Here the question is which of 12 sheets that contain arsenic reaches an electron affinity of 4.0 eV, give or take 0.1 eV. The electron affinity is computed for one candidate at a time, with rev-vdW-DF2 in VASP 6.6.1.

For each candidate, the band gap is available from earlier calculations:

```
candidate              form  band gap (eV)
As3H5O10           2 layers           3.16
BAs            single layer           0.78
Ti2Tl2AsPSe10      2 layers           0.81
SbAsO4             2 layers           3.20
AsN                2 layers           1.53
SnAsSe3            2 layers           0.45
CoAs2PCl2      single layer           0.22
GeAs           single layer           1.37
AsPO4          single layer           4.27
TiZnAs2S8      single layer           0.37
As2S3          single layer           1.97
B2AsN          single layer           1.16
```

For sheets that contain arsenic, earlier results suggest that the electron affinity is mostly smaller where the band gap is larger. We use this as a guide.

1. First, AsN is calculated, with a result of 3.6 eV.
2. Since the result is below the target, the next candidate should have a smaller band gap. We choose BAs (0.78 eV), which gives 4.3 eV.
3. We next take B2AsN, whose band gap of 1.16 eV is closest to the linear estimate of 1.10 eV from the last two results. It gives 4.2 eV.
4. Since the result is above the target, the next candidate should have a larger band gap. We choose GeAs (1.37 eV), which gives 4.0 eV.

The result is within the tolerance, so this is the crystal we were looking for.